The question is which of 12 crystals that contain caesium has a volume per atom of 21.7 Å³, within 0.3 Å³. The volume per atom is calculated with PBE+U in VASP, one candidate at a time. The table gives the known mean atomic mass of every candidate.

```
candidate    structure  mean atomic mass (u)
Cs2Rb2Co2O5       C2/c                 57.69
CsVCuF6           C2/c                 40.15
Cs3Fe2F9      P6_3/mmc                 48.67
CsRb3Fe2O5        C2/c                 52.82
Cs3TmFe2O6        Pnnm                 64.61
Cs6Co2O5      P4_2/mnm                 76.56
Cs3Mn2NiF9        R-3m                 49.22
Cs5Fe3O6         I-42d                 66.29
CsMnTlO2          C2/m                 84.85
Cs2NiF4         I4/mmm                 57.21
CsLi2FeO3         Pmmn                 35.80
CsCoCuF5          C2/c                 43.80
```

Earlier results show a trend among crystals that contain caesium: the mean atomic mass and the volume per atom mostly rise together, so a higher mean atomic mass points to a larger volume per atom. The candidates are chosen accordingly.

1. The first candidate is CsCoCuF5, with a volume per atom of 16.6 Å³.
2. This is too low, so a crystal with a higher mean atomic mass is next: Cs5Fe3O6, with 66.29 u. It gives 24.1 Å³.
3. A linear estimate from the last two results places the target near a mean atomic mass of 59.09 u. The closest remaining candidate is Cs2Rb2Co2O5 (57.69 u), which yields 21.7 Å³.

This is the crystal sought, and the search ends.